We have 11 crystals that contain sulfur. We look for one with a minimum direct gap of 2.583 eV, within 0.060 eV. Each candidate is calculated separately with PBE, using CP2K. All structures were first relaxed. This was done with PBEsol. For every candidate we already know the mean atomic mass. The table gives it.

| candidate | structure | mean atomic mass (u) |
|---|---|---|
| RbYS2 | R-3m | 60 |
| ZnCd2S3 | C2 | 64 |
| Li2TaNbS6 | R3 | 48 |
| Mg2CrSO8 | Amm2 | 22 |
| ZnCd3S4 | Pm | 66 |
| CsY2CuS4 | Cmcm | 63 |
| La3Y3TaNbS14 | P1 | 64 |
| Zn2SeS | Cm | 60 |
| Al2GaInS6 | R3 | 43 |
| ZnHgSeS | R3m | 94 |
| ZrS2 | Pca2_1 | 52 |

To choose, we look at earlier results for crystals that contain sulfur. There, a smaller minimum direct gap mostly goes with a higher mean atomic mass.

The first candidate is ZrS2. Its minimum direct gap comes out as 1.143 eV. The value falls short of the target. Next is Mg2CrSO8, with a lower mean atomic mass, namely 22 u. The calculation gives 2.616 eV. This crystal meets the target of 2.583 eV. We stop after two runs.